**Finding a target surface energy in films with (10-10) faces**

Among 11 films with (10-10) faces, we look for a surface energy of 2.335 J/m² within 0.100 J/m². Candidates are run one after another, with PET-OMat-S in UPET.

The table lists the mean nearest-neighbour distance of each candidate from earlier calculations.

| candidate | crystal structure | film | mean nearest-neighbour distance (Å) |
|---|---|---|---|
| AlP(10-10) | NiAs type | 15.5 Å | 2.4956 |
| Nb2C(10-10) | CdI2 type | 10.8 Å | 2.1689 |
| NiCuTe2(10-10) | P-3m1 | 7.2 Å | 2.5833 |
| NiS(10-10) | NiAs type | 11.8 Å | 2.3351 |
| MnTe(10-10) | NiAs type | 7.3 Å | 2.7565 |
| CoPt(10-10) | R-3m | 6.2 Å | 2.5083 |
| LiC6(10-10) | P6/mmm | 14.9 Å | 1.5314 |
| ZrTaN2(10-10) | P-3m1 | 7.8 Å | 2.1723 |
| CdS(10-10) | wurtzite | 18.1 Å | 2.5337 |
| LiZrTa(10-10) | P6_3/mmc | 4.1 Å | 2.8606 |
| TaNb2N3(10-10) | P-62m | 13.4 Å | 2.1599 |

For films with (10-10) faces, those with a larger mean nearest-neighbour distance mostly have a lower surface energy. We use this to choose the next candidate.

We start with LiZrTa(10-10), which gives 1.317 J/m². Below target. CoPt(10-10) has a smaller mean nearest-neighbour distance, 2.5083 Å, and gives 1.977 J/m². A straight line through the last two results puts the target at a mean nearest-neighbour distance of about 2.3172 Å. Of the remaining crystals, NiS(10-10) comes nearest (2.3351 Å). It gives 0.446 J/m². NiS(10-10) goes the wrong way, against the rule of thumb. The mean nearest-neighbour distance alone does not decide the result. Since the result is too low, the next candidate has a smaller mean nearest-neighbour distance: LiC6(10-10), at 1.5314 Å, giving 3.769 J/m². Too high. Next is TaNb2N3(10-10), whose mean nearest-neighbour distance is larger, at 2.1599 Å. The result is 2.282 J/m². This is the crystal we wanted. We stop here.